## The pressure required for a chosen density in NiCu (WC type)

In this exercise, the pressure is varied until the density of NiCu (WC type) equals 9.20 g/cm³ within 0.02 g/cm³. The values are calculated with MACE-MPA-0 using MACE. The search is restricted to the settings at which runs can be performed, namely 0, 2.5, 5 and 7.5 GPa.

A first calculation at 0 GPa gives a value of 8.93 g/cm³. Because pressure raises the density, a result that is too low tells us on which side of the current setting to look. The next run uses 5 GPa and yields 9.20 g/cm³. This agrees with the target within the tolerance, and the search concludes.